At which share of Mo replaced by Hf does the distance to the site's neighbours of TiTa3Mo4 (Cmm2) come to 3.06 Å within 0.01 Å? This was determined from a series of PBEsol calculations performed with VASP 6.6.1. Runs are available at 0, 6.25, 12.5 and 25 % and at no other settings.

We began at 0 %, which yields 2.93 Å. Since the first run was made at an extreme setting and the value obtained was too low, the remaining settings all lie on one side. Of these, 12.5 % is the next, and it gives 3.00 Å.

A straight line through the last two runs reaches the target at about 23.2 %. The nearest available setting is 25 %, which gives 3.06 Å. With the target of 3.06 Å now matched within the tolerance, the search ends after three runs.